Which of 9 crystals that contain ruthenium has a formation energy of -0.51 eV/atom, to within 0.09 eV/atom? The formation energy is calculated for one candidate after another with PBEsol in GPAW 26.7.0. The table gives the known mean atomic mass of every candidate.

<table>
<tr><th>candidate</th><th>structure</th><th>mean atomic mass (u)</th></tr>
<tr><td>MgZrAlRu</td><td>F-43m</td><td>60.90</td></tr>
<tr><td>Ru12WMo3</td><td>Pmm2</td><td>105.28</td></tr>
<tr><td>Sr2NbRuO6</td><td>C2/m</td><td>46.52</td></tr>
<tr><td>AgIrRuMo</td><td>P3m1</td><td>124.28</td></tr>
<tr><td>TiV2RuO6</td><td>R3</td><td>34.68</td></tr>
<tr><td>LaScRuBiO6</td><td>R3</td><td>58.99</td></tr>
<tr><td>MnCo2Ni4Ru</td><td>P-4m2</td><td>63.58</td></tr>
<tr><td>RuBiO3</td><td>R3c</td><td>71.61</td></tr>
<tr><td>NbAlAgRu</td><td>I-4m2</td><td>82.21</td></tr>
</table>

Earlier results for crystals that contain ruthenium show that those with a higher mean atomic mass mostly have a higher formation energy. This guides the choice among the candidates.

1. Starting with AgIrRuMo, the calculation gives 0.16 eV/atom.
2. Too high. Next is NbAlAgRu, whose mean atomic mass of 82.21 u is lower, with a result of -0.01 eV/atom.
3. Since the result is above the target, RuBiO3 is chosen next for its lower mean atomic mass of 71.61 u. Its result is -0.99 eV/atom.

Closest so far is RuBiO3, at -0.99 eV/atom. Based on the results and the search rule, the wanted mean atomic mass lies between 71.61 u and 82.21 u, but none of the candidates still untried falls there. The search is therefore closed without a match.